Progress on matching a set Debye temperature among crystals of space group P6_3/mmc

We set out to find which of 16 crystals of space group P6_3/mmc has a Debye temperature of 351 K, within 30 K, calculating the Debye temperature with r2SCAN in VASP for one candidate at a time. The mean nearest-neighbour distance of each candidate is known from earlier calculations and is listed in the table below.

```json
[
  {"candidate": "TiAs", "mean nearest-neighbour distance (Å)": 2.5614},
  {"candidate": "Al", "mean nearest-neighbour distance (Å)": 2.8089},
  {"candidate": "ScN", "mean nearest-neighbour distance (Å)": 2.1496},
  {"candidate": "BaAgAs", "mean nearest-neighbour distance (Å)": 2.9447},
  {"candidate": "Rh", "mean nearest-neighbour distance (Å)": 2.6911},
  {"candidate": "WN2", "mean nearest-neighbour distance (Å)": 1.6302},
  {"candidate": "Ti3AlC2", "mean nearest-neighbour distance (Å)": 2.2320},
  {"candidate": "SrGa2P2", "mean nearest-neighbour distance (Å)": 2.5696},
  {"candidate": "Cu", "mean nearest-neighbour distance (Å)": 2.5255},
  {"candidate": "AlN", "mean nearest-neighbour distance (Å)": 1.9005},
  {"candidate": "Pd", "mean nearest-neighbour distance (Å)": 2.7595},
  {"candidate": "La", "mean nearest-neighbour distance (Å)": 3.7242},
  {"candidate": "BaAgBi", "mean nearest-neighbour distance (Å)": 3.1518},
  {"candidate": "KHgSb", "mean nearest-neighbour distance (Å)": 3.1286},
  {"candidate": "MoB2", "mean nearest-neighbour distance (Å)": 1.9485},
  {"candidate": "KTaO2", "mean nearest-neighbour distance (Å)": 2.2710}
]
```

Since earlier work on crystals of space group P6_3/mmc found that a larger mean nearest-neighbour distance usually accompanies a lower Debye temperature, the candidates were chosen with this in mind.

For BaAgAs, the first candidate, the Debye temperature turned out to be 246 K.

The result was too low. We therefore chose a candidate with a smaller mean nearest-neighbour distance, Pd with 2.7595 Å, and obtained 202 K.

The value for Pd went the wrong way, contrary to the rule we had assumed, so other influences besides the mean nearest-neighbour distance must play a part. We kept searching. As that fell short of the target, Cu followed, a crystal with a smaller mean nearest-neighbour distance (2.5255 Å), and it gave 360 K.

The target of 351 K is therefore met by Cu, with a value of 360 K, and three runs were needed to find it.